The task is to locate the share of Sr replaced by Ca at which Sr2LiPt (Cm) reaches a density of 4.229 g/cm³, with a tolerance of 0.030 g/cm³. Calculations were done with r2SCAN in the unnamed plane-wave code. Runs are available only at 0, 33.3, 50, 83.3 and 100 %.

A first calculation at 0 % returns 4.774 g/cm³. The first run used the setting at one end of the range, and its value came out too high. Only settings on one side remain, so 50 % is next. It gives 4.529 g/cm³.

Not far enough yet. At 83.3 %, one step further, the result is 4.347 g/cm³. The trend is right but the step was too small, so 100 % was tried next, giving 4.241 g/cm³. This lies within tolerance of the target of 4.229 g/cm³, and the search ends after four runs.